**Which of the crystals of space group F-43m that contain lanthanum has the wanted shear modulus?**

The goal is a shear modulus of 4.81 GPa, within 0.70 GPa. There are 8 crystals of space group F-43m that contain lanthanum to choose from, and each is calculated with PET-MAD-S 1.6 in UPET only when needed. From earlier calculations, the formation energy is already known for each candidate:

| candidate | formation energy (eV/atom) |
|---|---|
| BaLaAg4 | −0.15 |
| CaLaCd4 | −0.38 |
| BaLi4La | 0.09 |
| BaLaMg4 | −0.11 |
| BaLaCd4 | −0.33 |
| SrLaCd4 | −0.36 |
| LaYMgOs | −0.05 |
| KLaCd4 | −0.18 |

To pick the next candidate, we use a trend seen in earlier results for crystals of space group F-43m that contain lanthanum: a higher formation energy mostly comes with a lower shear modulus.

1. The search begins with CaLaCd4, whose shear modulus is 36.82 GPa.
2. The result is too high, so the search moves to a higher formation energy. For BaLi4La, with 0.09 eV/atom, the value is 4.99 GPa.

Here the search ends, since this is the crystal we wanted.